To find the biaxial strain in the (100) plane at which Al3GaB2P6 (Cm) has a band gap of 0.67 eV, within 0.01 eV, a series of PBE calculations was run in VASP. Only the settings -4.5, -3, -1.5 and 0 % were available for the runs.

A first calculation at −4.5 % returns 0.44 eV.

The opening run sat at one end of the available settings, and the value it produced was too low. The remaining candidates all lie on one side, so −1.5 % comes next. Its result is 0.67 eV.

This is within the tolerance of the target, so the search ends here.